### Locating a desired effective electron mass among crystals that contain cadmium

Among 10 crystals that contain cadmium, one with an effective electron mass of 0.18 mₑ, within 0.01 mₑ, was searched for by calculating candidates one by one with r2SCAN in VASP. Earlier calculations provide the band gap for every candidate, as given below.

```json
[
  {"candidate": "Tl2CdCl4 (I4/mmm)", "band gap (eV)": 3.39},
  {"candidate": "LiCdSb (P6_3mc)", "band gap (eV)": 0.51},
  {"candidate": "Cd2TeSe (P-4m2)", "band gap (eV)": 0.91},
  {"candidate": "Mg2Cd6Se5S3 (Cm)", "band gap (eV)": 1.48},
  {"candidate": "MgCdSn2O6 (R3)", "band gap (eV)": 2.43},
  {"candidate": "Mg2ZnCdSe4 (Cm)", "band gap (eV)": 2.00},
  {"candidate": "Cd2SiGeO6 (P2_1/c)", "band gap (eV)": 2.61},
  {"candidate": "Zn3CdO4 (I-42m)", "band gap (eV)": 0.69},
  {"candidate": "Cd6Te5Se (P31m)", "band gap (eV)": 1.10},
  {"candidate": "Cd2SiSnO6 (R3)", "band gap (eV)": 2.31}
]
```

In earlier results for crystals that contain cadmium, those with a larger band gap were mostly found to have a larger effective electron mass, and the candidates were selected accordingly. We began with Mg2Cd6Se5S3, whose effective electron mass comes out as 0.15 mₑ. With the value below the target, we turned to Mg2ZnCdSe4, whose band gap is larger at 2.00 eV, giving 0.16 mₑ. Next, Cd2SiSnO6 was chosen for its larger band gap of 2.31 eV, since the previous value was too low. It yields 0.25 mₑ. With the results in hand and the search rule applied, the wanted crystal is expected to have a band gap between 2.00 eV and 2.31 eV. Among the candidates not yet tried, none lies in that range, and the search therefore ends here. The closest value was found for Mg2ZnCdSe4, namely 0.16 mₑ.